Which of these 13 nitrogen-doped crystals has a maximum gap near the Fermi level of 3.40 eV, within 0.10 eV? We calculate the maximum gap near the Fermi level one candidate at a time, using HSE06 in the unnamed plane-wave code. From earlier calculations, the distance to the site's neighbours of every candidate is known. It is listed below.

| candidate | crystal structure | defect | mean distance to neighbours (Å) |
|---|---|---|---|
| CaV2O5 | Pmmn | N-doped, cell of 32 atoms | 1.568 |
| Cu2GeSe2S | Cmc2_1 | N-doped, cell of 36 atoms | 1.956 |
| MgVO3 | Cmcm | N-doped, cell of 40 atoms | 1.566 |
| Ba2LaRuO6 | P-1 | N-doped, cell of 40 atoms | 1.637 |
| BaGeB2O6 | R-3 | N-doped, cell of 40 atoms | 1.429 |
| Cu3AsS4 | Pmn2_1 | N-doped, cell of 32 atoms | 1.931 |
| AuO | P2_1/c | N-doped, cell of 32 atoms | 1.961 |
| HgS | zinc blende | N-doped, cell of 32 atoms | 2.183 |
| AgSbS | Pnma | N-doped, cell of 24 atoms | 2.155 |
| CrIn2TeO8 | Cmmm | N-doped, cell of 24 atoms | 1.651 |
| Mg2VO3 | Immm | N-doped, cell of 36 atoms | 2.084 |
| BaSrCa2Sb2O | I4mm | N-doped, cell of 35 atoms | 2.441 |
| CdGeP2 | I-42d | N-doped, cell of 32 atoms | 2.150 |

The choice follows a trend seen in earlier results. For nitrogen-doped crystals, those with a larger distance to the site's neighbours mostly have a smaller maximum gap near the Fermi level.

First candidate: N-doped MgVO3. Its maximum gap near the Fermi level is 3.18 eV.

The result is below target. We move to a smaller distance to the site's neighbours and pick N-doped BaGeB2O6 (1.429 Å). Result: 3.38 eV.

This crystal fits the target 3.40 eV. The search ends here, after two runs.